Among 14 crystals of two elements, which one reaches a minimum direct gap of 1.32 eV, to within 0.20 eV? Candidates are calculated one by one with PBEsol in GPAW. Before these calculations, all structures were relaxed with r2SCAN.

Each candidate's mean atomic mass is already available and appears in the table below.

```
candidate     structure  mean atomic mass (u)
SiC               P-6m2                    20
SnO2             P6_222                    50
Y2O3              P-3m1                    45
ZrO2               Pbca                    41
WO3                Pbca                    58
AlN           rock salt                    20
TiO2             P3_221                    27
SiO2           P4_12_12                    20
Na2Te      antifluorite                    58
SiO2              Fd-3m                    20
Si5Sn              Imm2                    43
CaC2             I4/mmm                    21
K3Sb           P6_3/mmc                    60
FeS2               Pnnm                    40
```

Among crystals of two elements, the mean atomic mass and the minimum direct gap have mostly moved in opposite directions in earlier results: where the mean atomic mass is higher, the minimum direct gap is usually smaller. The search uses this as a guide.

1. I start with SnO2, which gives 2.04 eV.
2. That is too high, so the next candidate should have a higher mean atomic mass: WO3, with 58 u. It gives 1.39 eV.

This is the crystal that was looked for, so the search ends here.